### Finding a crystal with a given ionisation energy among films with (100) faces

We are looking for a crystal among 10 films with (100) faces whose ionisation energy is 5.906 eV to within 0.100 eV. The ionisation energy is calculated for one candidate after another, using LDA in SIESTA 5.4.2. Keep in mind that a different method, PBE, was used to relax the crystal structures before these calculations were done. Before starting, it helps to look at the band gap of the candidates, which earlier calculations have already provided.

<table>
<tr><th>candidate</th><th>crystal structure</th><th>film</th><th>band gap (eV)</th></tr>
<tr><td>TiWO5(100)</td><td>Pmn2_1</td><td>9.5 Å</td><td>1.0</td></tr>
<tr><td>YZnAsO(100)</td><td>P4/nmm</td><td>7.9 Å</td><td>1.2</td></tr>
<tr><td>ZnCd4Te5(100)</td><td>Imm2</td><td>4.6 Å</td><td>2.2</td></tr>
<tr><td>AlInO3(100)</td><td>C2/m</td><td>12.8 Å</td><td>2.2</td></tr>
<tr><td>Ag2S(100)</td><td>Cmcm</td><td>9.2 Å</td><td>1.9</td></tr>
<tr><td>GaIn2N3(100)</td><td>Cmc2_1</td><td>10.4 Å</td><td>0.5</td></tr>
<tr><td>Mg3PN(100)</td><td>Pnma</td><td>8.9 Å</td><td>1.1</td></tr>
<tr><td>HfWO4(100)</td><td>P-1</td><td>5.0 Å</td><td>0.4</td></tr>
<tr><td>Li3PSe2S2(100)</td><td>P-42_1m</td><td>6.2 Å</td><td>2.5</td></tr>
<tr><td>Al2Ga3As5(100)</td><td>Imm2</td><td>4.1 Å</td><td>1.8</td></tr>
</table>

To choose among the candidates, we relied on a trend seen in earlier results for films with (100) faces: a larger band gap mostly goes with a higher ionisation energy.

1. We start with Al2Ga3As5(100). Its ionisation energy is 5.498 eV.
2. Since we are below the target, we look for a larger band gap. For Ag2S(100) it is 1.9 eV, and the result is 5.985 eV.

With this result the crystal meets the requirement, and the search stops.